Finding the share of B replaced by Al at which BN (zinc blende) reaches a chosen Poisson's ratio

We want to know the share of B replaced by Al for which the Poisson's ratio of BN (zinc blende) comes to 0.1154 within 0.0060. Calculations with PBE, carried out in VASP, will tell us. Keep in mind that runs are available only at 0, 25, 50, 75 and 100 %, so the answer has to be one of these values.

Our first run is at 50 %, and it comes out at 0.2199. Because the result is too high and a single run says nothing about the direction, we add a run at 25 %. The result is 0.1897. The result improved but did not reach the target, so we continue to 0 %, where the calculation gives 0.1190. This is close enough to 0.1154, so the answer is 0 %, where we obtain 0.1190. The search took three runs.